Target: a density of states near the Fermi level of 1.158 states/eV per atom for Fe3Co2 (Fmmm), within 0.005 states/eV per atom, reached by adjusting the biaxial strain in the (100) plane. Method: PBEsol, in VASP 6.6.1. The possible settings for a run are limited to -2, -1, +1 and +2 %, so the answer has to be found among these values.

Starting at +2 %, the result is 1.129 states/eV per atom. The starting setting was the most extreme one available, and the value it produced was too low. It follows that the answer must lie among the settings on one side only. The next step therefore takes -1 %, with the result 1.201 states/eV per atom. The last two runs, joined by a straight line, point to roughly +0.8 %. The closest setting that can be used is +1 %, and it yields 1.156 states/eV per atom. The deviation from the target is now within the tolerance. The search therefore ends after three runs.